# Tuning the density of Ti2Si3Ge (C2) by biaxial strain in the (100) plane

Calculations with PBEsol, run in VASP, were set up to find the biaxial strain in the (100) plane at which the density of Ti2Si3Ge (C2) reached 4.832 g/cm³, give or take 0.020 g/cm³. Only a fixed set of settings was available for the simulations: -2, -1, 0, +1 and +2 %.

A first calculation at +2 % yielded 4.766 g/cm³. The value so far was too low. Since stretching a crystal usually lowers its density, the next run used +1 %, which gave 4.842 g/cm³. This result fell within the tolerance, so no further runs were needed. In all, the search took two runs. Interpolating between the runs, exactly 4.832 g/cm³ would have been reached at about +1.13 %.